# The pressure required for a chosen minimum optical phonon frequency in Li2Se (antifluorite)

Question: at which pressure does the minimum optical phonon frequency of Li2Se (antifluorite) reach 340.8 cm⁻¹, within 4.0 cm⁻¹? We answer it with calculations using PBEsol in GPAW 26.7.0. The available settings are 0, 2, 4, 6 and 8 GPa. There are no runs at any other setting.

The first calculation, at 0 GPa, yields 288.9 cm⁻¹.
We started at one end of the settings and landed too low. So the search continues on the only side left, with 4 GPa, giving 338.4 cm⁻¹.
This lies within the tolerance of the target, and the search is done.